### Finding the strain along [11-20] under uniaxial stress at which AlIn2Sb3 (P3m1) reaches a given transverse strain

Runs with PET-MAD-S 1.6 in UPET were made to find the strain along [11-20] under uniaxial stress at which AlIn2Sb3 (P3m1) had a transverse strain of 0.6 %, within 0.1 %. Runs were possible only at the following settings: -2, -1, +1 and +2 %.

The search began at −1 %, which gave 0.3 %. At this point the result was too low. It is known that a crystal that is stretched in one direction usually shrinks across it. The search therefore moved to −2 %, which gave 0.6 %. With the result within the tolerance around the target of 0.6 %, the search was complete after two runs.